Which of 9 crystals that contain palladium has a Grüneisen parameter of 2.3, to within 0.1? Each candidate is calculated in turn with LDA in VASP 6.6.1.

Previously calculated values of the bulk modulus are as follows for each candidate.

| candidate | bulk modulus (GPa) |
|---|---|
| Li2PdSb (F-43m) | 83.2 |
| MgPd (CsCl type) | 117.3 |
| BePd (CsCl type) | 206.9 |
| Be5Pd (F-43m) | 163.3 |
| Li2AlPd (F-43m) | 81.2 |
| AuPd (P4/mmm) | 211.7 |
| Pd3Pb (Cu3Au type) | 177.8 |
| CaPd (CsCl type) | 71.4 |
| LiPd2Sn (Heusler) | 138.5 |

The choice is guided by earlier results for crystals that contain palladium: in these, the Grüneisen parameter is mostly larger where the bulk modulus is higher.

Li2AlPd is tried first and gives 1.5.

Since this lies below the target, the next candidate is Pd3Pb, with a higher bulk modulus of 177.8 GPa. It gives 2.5.

A straight line through the last two results puts the target at a bulk modulus of about 158.5 GPa. Of the candidates left, Be5Pd comes nearest (163.3 GPa), and it gives 1.5.

The search ended without a match. Going by the results so far and the rule that guided the search, the wanted crystal should have a bulk modulus between 163.3 GPa and 177.8 GPa, but none of the untried candidates falls within that range. The closest result was that of Pd3Pb, at 2.5.